### Adjusting biaxial strain in the (0001) plane to reach a set volume per atom for CuAu2Sn3 (P6_3/mcm)

Aim: find the biaxial strain in the (0001) plane at which CuAu2Sn3 (P6_3/mcm) has a volume per atom of 22.405 Å³, within 0.040 Å³. Calculations with PET-MAD-S 1.6 in UPET 0.3.1. Settings that can be run are limited to 0, +1, +2 and +3 %.

The first calculation, at 0 %, yields 21.567 Å³. Current value: too low. Since stretching a crystal usually gives it more volume, the next setting is +2 %. Result: 22.121 Å³. The last two runs, joined by a straight line, put the target near +3.0 %. At +3 %, the nearest setting, the result is 22.426 Å³. That meets the target 22.405 Å³ within tolerance. Search stopped after three runs.

Runs, in chronological order:

```json
[
  {"strain (%)": 0, "volume per atom (Å³)": 21.567},
  {"strain (%)": 2, "volume per atom (Å³)": 22.121},
  {"strain (%)": 3, "volume per atom (Å³)": 22.426}
]
```